**Looking through crystals that contain indium for the right minimum direct gap**

To find which of 9 crystals that contain indium reaches a minimum direct gap of 0.946 eV (within 0.080 eV), I calculated candidates one after the other using r2SCAN in GPAW. Here is the mean nearest-neighbour distance for each candidate, taken from earlier calculations:

| candidate | structure | mean nearest-neighbour distance (Å) |
|---|---|---|
| Ga4InN5 | I-4 | 1.984 |
| InAgTeS | I2_12_12_1 | 2.599 |
| BaIn2P2 | P6_3/mmc | 2.770 |
| AlIn2SbAs2 | I-4m2 | 2.604 |
| Ga2In2Te3Se | Fmm2 | 2.853 |
| GaInS3 | P6_3/mmc | 2.459 |
| GaInO3 | P6_3/mmc | 1.999 |
| Y6ScInN8 | P2/m | 2.387 |
| GaInO3 | R32 | 2.033 |

To choose, I relied on what earlier results show for crystals that contain indium: where the mean nearest-neighbour distance is larger, the minimum direct gap is mostly smaller.

First up was BaIn2P2, with a result of 0.429 eV. That is too low, so the next candidate needed a smaller mean nearest-neighbour distance: InAgTeS, with 2.599 Å. It gave 0.683 eV. Drawing a straight line through the last two points suggests a mean nearest-neighbour distance of roughly 2.422 Å. The closest remaining candidate is Y6ScInN8, at 2.387 Å, which gave 0.908 eV. This one fits, and the search ended after three runs.